Selection of crystals that contain boron by minimum direct gap

For 9 crystals that contain boron, the minimum direct gap is not yet known. The crystal that reaches 0.848 eV, within 0.030 eV, is located by calculating the candidates successively with rVV10 in the unnamed plane-wave code.

For each of the candidates, the volume per atom is already known from previous calculations and is shown below.

```
candidate         volume per atom (Å³)
InBPN (P-6m2)                   18.212
Al4B4PN7 (Pm)                   11.472
GaBPN (P-6m2)                   16.378
AlBPN (P-6m2)                   16.161
AlGa2BP4 (Pmm2)                 22.616
AlB5As6 (P-62m)                 20.499
BN (rock salt)                   5.490
AlB2PN2 (Cm)                    13.736
Al2B2AsN3 (Pmm2)                14.353
```

The choice follows a trend seen in earlier results for crystals that contain boron, in which a larger volume per atom mostly goes with a smaller minimum direct gap.

For AlB2PN2, the first candidate, the calculation yields 1.605 eV.

A larger volume per atom is called for, as the last value was too high. For AlBPN, with a volume per atom of 16.161 Å³, the calculation gives 0.832 eV.

Since this result is within the tolerance, the crystal in question is the one looked for.